**Finding the pressure that sets the density of YAgO3 (P6_3cm)**

At which pressure does the density of YAgO3 (P6_3cm) reach 6.02 g/cm³, within 0.03 g/cm³? Calculations with PET-OMat-S in UPET 0.3.1 answer this. Only the values 0, 4, 8 and 16 GPa can be sampled in the calculations.

At 4 GPa, the first run gives 5.97 g/cm³. The value is too low at this point. We moved to 16 GPa, since pressure raises the density. The new value is 6.40 g/cm³. A setting between 4 GPa and 16 GPa is next, since the target lies between their results. At 8 GPa, the value is 6.12 g/cm³. No setting meets the target. The settings 4 GPa and 8 GPa are neighbours, and the target of 6.02 g/cm³ lies between their results. Neither result is within the tolerance. The closest is 4 GPa, with 5.97 g/cm³. A straight line between the two results reaches the target at about 5.3 GPa.